# Which crystal to pick among crystals of space group I-4m2 that contain nitrogen for a target maximum zone-centre phonon frequency without LO shift

Which of 13 crystals of space group I-4m2 that contain nitrogen has a maximum zone-centre phonon frequency without LO shift of 1015.77 cm⁻¹, within 10.00 cm⁻¹? The maximum zone-centre phonon frequency without LO shift was calculated with PET-OMat-S in UPET 0.3.1, one candidate at a time. Previous calculations already provide the volume per atom for all candidates. They are collected in the table.

| candidate | volume per atom (Å³) |
|---|---|
| Sc5In2N7 | 15.1 |
| Al3PN2 | 13.4 |
| Al2InB5N8 | 8.3 |
| Al2InP2N | 18.2 |
| YScIn2N4 | 13.2 |
| Al2InAs2N | 19.7 |
| Al2InAsN2 | 16.0 |
| Al2InSb2N | 22.9 |
| CaMgTa2N4 | 11.2 |
| Mg2TaBiN4 | 12.4 |
| AlIn2N3 | 14.1 |
| YSc2InN4 | 12.8 |
| In5As2N3 | 20.8 |

The choice is guided by earlier results for crystals of space group I-4m2 that contain nitrogen. In these, crystals with a larger volume per atom mostly have a lower maximum zone-centre phonon frequency without LO shift.

1. Starting with Mg2TaBiN4, the calculated maximum zone-centre phonon frequency without LO shift is 497.77 cm⁻¹.
2. That is too low, so a crystal with a smaller volume per atom comes next: Al2InB5N8, with a volume per atom of 8.3 Å³. It gives 1011.44 cm⁻¹.

The search is finished: this is the crystal that was sought, found after two runs.